**Which of the films with (11-20) faces has the ionisation energy we want**

We have 11 films with (11-20) faces and want the one whose ionisation energy is 4.907 eV, within 0.060 eV. Each candidate gets its own PBEsol calculation in GPAW 26.7.0, one after another. The crystal structures were relaxed beforehand with PBE, and these calculations start from those structures.

Earlier calculations provide the band gap for all of the candidates, collected in this table:

```
candidate         crystal structure   film  band gap (eV)
LiNbS3(11-20)                   R3c  9.5 Å          1.161
GaAlSb2(11-20)                 P3m1  6.6 Å          0.472
MgZn2Te3(11-20)                P3m1  8.9 Å          1.892
AlBiO3(11-20)                   R3c  5.4 Å          2.407
AlN(11-20)                 wurtzite  7.8 Å          2.684
MnCdSe2(11-20)                  R3m  8.6 Å          0.478
NaBiSeS(11-20)                  R3m  8.3 Å          1.692
CaGa2As2(11-20)                R-3m  4.0 Å          1.036
HfSiC2(11-20)                P6_3mc  6.6 Å          0.888
GaIn2SbP2(11-20)               P3m1  8.5 Å          0.952
GeSn2C(11-20)                   R3m  6.0 Å          0.170
```

What guides the choice is a trend in earlier results for films with (11-20) faces: where the band gap is larger, the ionisation energy is mostly higher too.

First up is GeSn2C(11-20), which gives 4.337 eV. We're below the target, so we pick HfSiC2(11-20), whose band gap of 0.888 eV is larger. That gives 3.736 eV. The rule of thumb let us down with HfSiC2(11-20), whose result moved away from the target. The band gap is only part of the picture, and we continue. Since that is too low, MgZn2Te3(11-20), with a larger band gap of 1.892 eV, is next. Result: 5.471 eV. Following a straight line through the last two results lands at a band gap near 1.566 eV. NaBiSeS(11-20), at 1.692 eV, is the nearest remaining match, and it gives 4.902 eV. With that result, close to 4.907 eV, this crystal is the one the search was looking for.